Here we look for a biaxial strain in the (110) plane that brings the density of TlCuSe2 (I-42d) to 7.080 g/cm³. The tolerance is 0.009 g/cm³. The runs use PBEsol in VASP 6.6.1. Only a fixed set of settings can be run: -2.25, -1.5, -0.75 and 0 %.

At 0 %, the first run gives 7.024 g/cm³. The last value was too low. Since stretching a crystal usually lowers its density, the right move is toward -1.5 %. The result there is 7.137 g/cm³.

The linear estimate from the last two runs is about -0.74 %. The nearest setting is -0.75 %. There we get 7.080 g/cm³. Good, that is within the tolerance. No more runs are needed.